# Strain along [0001] under uniaxial stress and the transverse strain of Ru (hcp)

The aim is to find the strain along [0001] under uniaxial stress at which the transverse strain of Ru (hcp) reaches 0.26 %, within 0.05 %. Calculations with PBEsol in the unnamed plane-wave code are used to answer this. Calculations are available only at -2, -1, +1 and +2 %, so the question can be answered only for these settings.

A first calculation is made at +2 % and gives -0.42 %. Given that a crystal that is stretched in one direction usually shrinks across it, and that the present value is too low, the setting -1 % follows. Its result is 0.25 %. The target is reached at -1 %, which gives 0.25 %. In total, two runs were made.